At which pressure does the change in volume per atom of Pd3Se2 (R32) reach -3.395 %, within 0.400 %? We answer this with MACE-MPA-0 calculations in MACE. Only the settings 2.5, 5, 7.5 and 10 GPa are available, so the search is limited to these values.

Run one is at 7.5 GPa. It gives -9.487 %. This falls short of the target. A second run at 10 GPa shows how the value responds, giving -11.115 %. The last step went the wrong way, so the next run is on the other side, at 5 GPa. It gives -6.745 %. The linear estimate from the last two runs puts the target near 1.2 GPa. We run at 2.5 GPa, the closest setting available, and get -3.564 %. This is within the tolerance, so the search ends here.